### Finding the strain along [0001] under uniaxial stress that gives Hf3N2 (R-3m) a target density

At what strain along [0001] under uniaxial stress does the density of Hf3N2 (R-3m) come to 12.929 g/cm³, within 0.010 g/cm³? To find out, we ran RPBE calculations in SIESTA at several settings. Only the settings -2, -1, 0, +1 and +2 % are available for runs, so the search is limited to these.

Starting from 0 %, the result is 13.069 g/cm³.
Our current value is too high. Physics points the way here: stretching a crystal usually lowers its density. Following that, we moved to +2 % and obtained 12.923 g/cm³.
This meets the tolerance, and the search is finished.